Finding the pressure that gives WMoO6 (Cmmm) its wanted density

This search asks at which pressure WMoO6 (Cmmm) reaches a density of 5.494 g/cm³, within 0.020 g/cm³. Quantum ESPRESSO 7.5 with PBEsol supplies the values. Only the settings 0, 5, 10 and 15 GPa are available for a run, and the search stays within them.

At 0 GPa, the first calculation yields 5.215 g/cm³. The current result is too low. Since pressure raises the density, the next run moves to 5 GPa, which gives 5.357 g/cm³. From a straight line through the last two points, the target lies at about 9.8 GPa. The nearest setting, 10 GPa, gives 5.493 g/cm³. This lies within the tolerance, so the search stops after three runs.